### Mean nearest-neighbour distance of CuHClF (R3m) as a function of biaxial strain in the (0001) plane

We search for the biaxial strain in the (0001) plane that brings the mean nearest-neighbour distance of CuHClF (R3m) to 1.5482 Å. The tolerance is 0.0009 Å. All runs use PBE+D3(BJ) in the unnamed code. The settings available for runs are -1, 0, +1 and +2 %, and no others.

The first run, at 0 %, gives 1.5502 Å. The current value is too high. The next setting follows from physics, because stretching a crystal usually moves its atoms apart. We choose −1 %. It yields 1.5455 Å. No setting meets the target. The results for the neighbours −1 % and 0 % bracket 1.5482 Å, but both miss the tolerance. The nearest is 0 %, at 1.5502 Å. Linear interpolation puts the target near −0.4 %.